Question for this entry: at which biaxial strain in the (001) plane does the volume per atom of Na2S (antifluorite) come to 22.532 Å³ (within 0.020 Å³)? I answer it with PET-OMat-S+D3(BJ) runs in UPET. The settings open to me are -0.5, 0, +0.5 and +1 %, and nothing else.

Starting at 0 %, I get 22.256 Å³. The current value is too low, and stretching a crystal usually gives it more volume. That points me to +0.5 %, which came out at 22.383 Å³.

The last two runs, joined by a straight line, point to about +1.09 %. The closest I can take is +1 %, which gives 22.518 Å³. Close enough to 22.532 Å³. Search done.